Goal: among 11 crystals that contain zinc, one with a Debye temperature of 197 K, within 20 K. The Debye temperature is calculated per candidate with MACE-MPA-0+D3(BJ) in MACE. The mean atomic mass of every candidate is already known and is listed below.

```
candidate	mean atomic mass (u)
Mg4ZnO5 (C2/m)	24.26
Sc2ZnO4 (spinel)	31.33
MgZn2Be2O5 (Cm)	25.31
MgZn2GaInO6 (Pm)	39.60
ZnHg4Te5 (I-4m2)	150.57
Zn2Cd2TeSe3 (Fmm2)	90.01
Mg4ZnCdO6 (Cm)	30.92
HfZnCdGeO6 (R3)	52.49
HfZn2SnO6 (R3)	52.40
Mg2ZnCdSe2S2 (C2/m)	56.06
Mg2Zn4GaIn3O12 (Pm)	41.65
```

Earlier results for crystals that contain zinc suggest a rule. Those with a higher mean atomic mass mostly show a lower Debye temperature, and this steers the choice.

We start with MgZn2GaInO6 and obtain a Debye temperature of 411 K.

The value is too high. Zn2Cd2TeSe3, with a higher mean atomic mass of 90.01 u, comes next and gives 195 K.

This is the crystal the search was looking for.